We look for a surface energy of 1.76 J/m², within 0.04 J/m², among 12 films that contain aluminium. Each candidate is calculated separately. The method is MACE-MPA-0+D3(BJ), the program MACE. The mean nearest-neighbour distance of every candidate is known from earlier calculations. Here they are.

| candidate | crystal structure | film | mean nearest-neighbour distance (Å) |
|---|---|---|---|
| AlP(11-20) | wurtzite | 3.9 Å | 2.29 |
| Al4SbAs3(010) | Cm | 8.2 Å | 2.46 |
| MgAlInO4(11-20) | R3m | 8.2 Å | 1.92 |
| Al3InSb3As(11-20) | R3m | 17.3 Å | 2.58 |
| AlIn2Cu3O6(100) | C2/m | 10.1 Å | 1.90 |
| AlGa4P5(100) | I-4m2 | 7.8 Å | 2.33 |
| AlIn5N6(10-10) | P31m | 10.4 Å | 2.04 |
| AlInCdO4(11-20) | R3m | 6.7 Å | 1.97 |
| Al2Ga2GeO8(001) | C2/m | 22.9 Å | 1.84 |
| Al2Ga3As5(11-20) | R3m | 8.1 Å | 2.44 |
| Al2SbP(11-20) | P3m1 | 8.2 Å | 2.41 |
| Al2SiGeO7(010) | Cm | 7.8 Å | 1.73 |

Among films that contain aluminium, a larger mean nearest-neighbour distance mostly goes with a lower surface energy. Earlier results show this. It guides our choice. The first candidate is AlInCdO4(11-20). Its surface energy comes out as 1.09 J/m². This lies below the target. So we move to a smaller mean nearest-neighbour distance. Al2Ga2GeO8(001) has 1.84 Å and gives 1.51 J/m². Linear estimate puts the mean nearest-neighbour distance at about 1.76 Å, so Al2SiGeO7(010) (1.73 Å) is next. It gives 1.84 J/m². The search ends here without a match. From the results so far and the rule behind the search, the wanted crystal should have a mean nearest-neighbour distance between 1.73 Å and 1.84 Å. No untried candidate falls in that range. The closest result was that of Al2SiGeO7(010), at 1.84 J/m².